### Adjusting strain along [010] under uniaxial stress to reach a chosen uniaxial stress in Ti2W5 (C2/m)

The question is at which strain along [010] under uniaxial stress the uniaxial stress of Ti2W5 (C2/m) comes to −2.460 GPa, within 0.500 GPa. The runs use PBEsol in VASP. Runs are possible only at -1.6, -0.8, +0.8 and +1.6 %.

Start at +1.6 %. The run gives 4.781 GPa.

The value so far is too high. Since more stretching needs more tensile stress, the next setting is −0.8 %. It gives −2.493 GPa.

This is within the tolerance. The search ends.